Which of the crystals of space group R3m has the wanted band gap

Among 10 crystals of space group R3m, one is sought whose band gap lies within 0.070 eV of 2.850 eV. Candidates are calculated one after the other, using mBJ in VASP. All calculations start from structures that had been relaxed with r2SCAN.

Each candidate is listed below with its mean atomic mass, which is already known.

```
candidate	mean atomic mass (u)
NaGeI3	95.3
Ga5B2N7	33.4
Zn5Se4S	67.5
Cd5Se4S	91.0
CsGeI3	117.2
ZrSi4C5	26.4
KGeI3	98.5
Zn5Se2S3	58.1
RbGeI3	107.8
CdZnS2	60.5
```

The choice is guided by earlier results for crystals of space group R3m. In these, a higher mean atomic mass mostly comes with a smaller band gap.

First candidate: RbGeI3, with a band gap of 1.143 eV.

This is too low. A crystal with a lower mean atomic mass is next: Zn5Se2S3, with 58.1 u. It gives 2.962 eV.

The last two points, joined by a straight line, reach the target near a mean atomic mass of 61.2 u. CdZnS2 is the nearest candidate left (60.5 u). It gives 2.854 eV.

This crystal is the match. The search took three runs.